Problem: which of 8 films that contain nitrogen has a density of states near the Fermi level of 0.437 states/eV per atom within 0.008 states/eV per atom? The density of states near the Fermi level is calculated one candidate at a time with r2SCAN in the unnamed code.

Earlier calculations give the following values of mean nearest-neighbour distance for the candidates.

| candidate | crystal structure | film | mean nearest-neighbour distance (Å) |
|---|---|---|---|
| Hf2Ti2C3N(11-20) | R-3m | 7.9 Å | 2.12 |
| Hf2NbVN4(010) | Cm | 4.7 Å | 2.06 |
| Ta2CN(110) | Cmc2_1 | 12.4 Å | 2.17 |
| HfTiNbN3(11-20) | P3m1 | 4.6 Å | 2.08 |
| ThN(001) | rock salt | 7.7 Å | 2.52 |
| HfN(10-10) | NiAs type | 10.8 Å | 2.22 |
| VMoN2(11-20) | P-6m2 | 7.0 Å | 2.02 |
| Hf2TiN3(100) | P2_1/m | 16.2 Å | 2.13 |

The choice is guided by earlier results for films that contain nitrogen, in which a larger mean nearest-neighbour distance was mostly accompanied by a lower density of states near the Fermi level. Calculation begins with HfTiNbN3(11-20), which gives 0.550 states/eV per atom. The value is above the target, which calls for a larger mean nearest-neighbour distance. HfN(10-10), at 2.22 Å, gives 0.358 states/eV per atom. A linear estimate gives about 2.16 Å for the mean nearest-neighbour distance required. Among the candidates not yet calculated, Ta2CN(110) is closest at 2.17 Å. Its result is 0.432 states/eV per atom. The tolerance is met, and this crystal is the one looked for. The search took three runs.